# Which of the lithium vacancies has the wanted defect formation energy

The task: among 11 lithium vacancies, find one with a defect formation energy of 1.38 eV, give or take 0.20 eV. Each candidate is calculated separately with PET-OMat-S, using UPET 0.3.1. We start from the outward shift of the neighbours of the candidates, which earlier calculations provide:

| candidate | crystal structure | defect | mean outward shift of neighbours (Å) |
|---|---|---|---|
| Li | bcc | Li vacancy, cell of 53 atoms | -0.21 |
| Li2TaNbO6 | Amm2 | Li vacancy, cell of 29 atoms | 0.15 |
| Ba3LiN | P6_3/mmc | Li vacancy, cell of 29 atoms | 0.01 |
| Li3Bi | P6_3/mmc | Li vacancy (11-fold site), cell of 23 atoms | -0.06 |
| LiTaO3 | R-3 | Li vacancy, cell of 39 atoms | 0.09 |
| Li2Ga4PtRh | R-3m | Li vacancy, cell of 31 atoms | -0.12 |
| Li2S | antifluorite | Li vacancy, cell of 47 atoms | 0.18 |
| KLiHfN2 | P-4m2 | Li vacancy, cell of 29 atoms | 0.11 |
| NaLiNb2O6 | R3 | Li vacancy, cell of 39 atoms | 0.12 |
| LiAuS | Fddd | Li vacancy, cell of 23 atoms | 0.09 |
| LiIn2Ru | Heusler | Li vacancy, cell of 31 atoms | -0.12 |

For lithium vacancies, earlier results show the outward shift of the neighbours and the defect formation energy mostly rising together, so a larger outward shift of the neighbours suggests a higher defect formation energy. That guides our choice. The first candidate is the Li vacancy in Li. Its defect formation energy comes out as 0.48 eV. Being below the target, the result points to a larger outward shift of the neighbours. For the Li vacancy in Li2Ga4PtRh (outward shift of the neighbours -0.12 Å), the calculation gave 0.59 eV. Since the result is too low, the Li vacancy in Li3Bi comes next. Its outward shift of the neighbours of -0.06 Å is larger. The calculation gives 1.30 eV. That matches the target of 1.38 eV, so the search ends with this crystal.